Target: Debye temperature of 221.5 K for PdPt3Se8 (R-3), within 1.0 K. Setting to vary: share of Se replaced by Te. Calculations with PBEsol in VASP 6.6.1. Settings are limited to 0, 37.5, 62.5, 87.5 and 100 %. Other values cannot be run.

First calculation at 0 % gives 238.7 K. The first run used the setting at one end of the range. Its value was too high. Only settings on one side are left, so 37.5 % is next. It gives 221.6 K. This is within the tolerance of the target. The search ends.